For FeSe2 (Pnnm), the question is which strain along [001] under uniaxial stress gives a density of 7.452 g/cm³ within 0.008 g/cm³. Each run is a PBEsol calculation in VASP 6.6.1. The answer is limited to the computed settings, which are -2, -1, 0, +1 and +2 %.

First run: 0 %, giving 7.436 g/cm³. The last result is too low. As stretching a crystal usually lowers its density, the next candidate is -1 %, whose run gives 7.474 g/cm³. The target of 7.452 g/cm³ lies between the results for -1 % and 0 %, which are neighbouring settings, but neither result is within the tolerance. The closest is 0 %, with 7.436 g/cm³. A straight line between the two results reaches the target at about -0.4 %.